The question considered here is the pressure at which Ge (diamond) attains a Poisson's ratio of 0.227, with a tolerance of 0.003. Calculations with PBEsol, carried out in VASP, are used to answer it. Calculations are available only at 0, 1.5, 3, 4.5 and 6 GPa.

A first calculation at 0 GPa yields 0.213. A value that is too low at the very edge of the range leaves only one direction open. Accordingly, 3 GPa is tried next, with a result of 0.241. On a linear estimate from the last two points, the target would be met at about 1.5 GPa. A run at 1.5 GPa, the nearest setting available, gives 0.227. This lies within the tolerance, and no further runs are required.